## Finding the wanted shear modulus among crystals that contain molybdenum

We search 12 crystals that contain molybdenum for a shear modulus of 210 GPa, with a tolerance of 6 GPa. Candidates are calculated one by one using PET-OMat-S in UPET.

The table below lists the formation energy of each candidate from earlier calculations.

| candidate | structure | formation energy (eV/atom) |
|---|---|---|
| CrMoC | I-4m2 | 0.01 |
| Ta4MoC5 | R-3m | -0.48 |
| WMoN2 | I4mm | -0.23 |
| NbMo2CN2 | P-6m2 | -0.64 |
| Nb2WMo3 | Cmm2 | -0.03 |
| MoN | P6_3/mmc | -0.48 |
| AlMo3 | Cu3Au type | 0.06 |
| ZrW2Mo | P2/m | 0.07 |
| NbPt2Mo5 | P-4m2 | -0.17 |
| InFeMo | I4mm | 0.20 |
| Ti3Al8Mo | Imm2 | -0.37 |
| CoCuAgMo | F-43m | 0.41 |

Earlier results for crystals that contain molybdenum suggest a rule. Those with a higher formation energy mostly show a lower shear modulus, and this steers the choice. The first candidate is CrMoC. Its shear modulus comes out as 129 GPa. We need a higher value and therefore a lower formation energy. The next candidate, Ti3Al8Mo (-0.37 eV/atom), yields 63 GPa. The result for Ti3Al8Mo moved away from the target, against the rule of thumb. The formation energy is therefore not all that counts, and the search goes on. We need a higher value and therefore a lower formation energy. The next candidate, NbMo2CN2 (-0.64 eV/atom), yields 213 GPa. The result matches the target of 210 GPa, so this is the crystal sought. The search ends after three runs.